We search 12 crystals that contain vanadium for a formation energy of -0.4839 eV/atom, within 0.0800 eV/atom, calculating one candidate at a time with PBEsol in VASP.

We begin from the mean nearest-neighbour distances obtained in earlier calculations, shown for each candidate in the table that follows.

```
candidate,structure,mean nearest-neighbour distance (Å)
HfV,WC type,2.839
V2Te2S,P-6m2,2.488
Ta2VRu3Si3,Amm2,2.473
HfNbV2O8,Pmmm,1.964
VCo4Ge,Pmc2_1,2.366
VRu,CsCl type,2.572
V7Fe6,R-3m,2.356
Ti4VN5,Immm,2.080
V13Cu3,P4/mmm,2.536
VB,rock salt,2.124
VCo3Ni2SiGe2,Pm,2.314
Mg4Sc2NbVSb4,C222,2.898
```

For crystals that contain vanadium, earlier results indicate that the mean nearest-neighbour distance and the formation energy mostly rise together, with a larger mean nearest-neighbour distance going with a higher formation energy. We let this guide the search.

1. Beginning with Ti4VN5, we find a formation energy of -1.8018 eV/atom.
2. The result is too low, so we pick V2Te2S, which has a larger mean nearest-neighbour distance of 2.488 Å. Its calculation gives -0.4307 eV/atom.

This is the crystal we were looking for, so the search ends here after two runs.